At which biaxial strain in the (001) plane does the volume per atom of ZrHfTi2S8 (Cmm2) come to 21.889 Å³ within 0.040 Å³? This was determined from a series of MACE-MPA-0 calculations performed with MACE 0.3.16. Runs are available at -1, 0, +1 and +2 % and at no other settings.

A calculation at -1 % gives a value of 21.037 Å³. The current value is too low. As stretching a crystal usually gives it more volume, the appropriate next setting is +1 %, and this yields 21.573 Å³. A linear estimate based on the last two points places the target near +2.2 %. We therefore ran at +2 %, the closest setting available, and obtained 21.863 Å³. With the target of 21.889 Å³ now matched within the tolerance, the search ends after three runs.